Setting the band gap of Zn2Al2O5 (P6_3/mmc) by pressure

The task is to determine the pressure that brings the band gap of Zn2Al2O5 (P6_3/mmc) to 2.42 eV within 0.01 eV. All runs use PBE in ABINIT. Before these calculations, all structures had been relaxed with PBEsol. Runs are available only at the following settings: 0, 4, 8 and 12 GPa.

Starting at 0 GPa, the calculation gives 2.23 eV. The extreme setting used first gave a value below the target, so the search continues on one side only, with 4 GPa. The result is 2.30 eV. The last two runs, joined by a straight line, give an estimate of about 10.9 GPa. The next run is at 12 GPa, the nearest setting available, and gives 2.44 eV. Between 4 GPa and 12 GPa the result crosses the target. The run at 8 GPa gives 2.38 eV. The results for the adjacent settings 8 GPa and 12 GPa enclose 2.42 eV, yet each lies outside the tolerance. The closest result belongs to 12 GPa and amounts to 2.44 eV. Joining the two results by a straight line gives an estimate of about 10.7 GPa for the target.